Exercise: search 9 crystals of space group C2 that contain oxygen for a volume per atom of 11.464 Å³. The tolerance is 0.200 Å³. We calculate one candidate at a time with r2SCAN in VASP 6.6.1.

Each candidate's mean atomic mass is given below. These values are known before the search begins.

```
candidate     mean atomic mass (u)
GaInCu2W4O16                    54
Li7Mn4CoO12                     22
LuScTa2O8                       59
SiGe3O8                         31
LuYSc2Ta4O16                    56
GeC3O8                          20
TaNbAl2O8                       38
V2Pb3O8                         65
LaYSi2O7                        36
```

Among crystals of space group C2 that contain oxygen, a higher mean atomic mass mostly goes with a larger volume per atom. This is known from earlier results. It helps us choose the next candidate.

We start with TaNbAl2O8. The calculation gives 9.447 Å³.

That value is too low. A higher mean atomic mass should help, so we try GaInCu2W4O16 (54 u). The result is 11.234 Å³.

A straight line through the last two results puts the target at a mean atomic mass of about 56 u. Of the remaining crystals, LuYSc2Ta4O16 comes nearest, with 56 u. It gives 11.586 Å³.

The result agrees with the target 11.464 Å³ within the tolerance. The search ends with this crystal after three runs.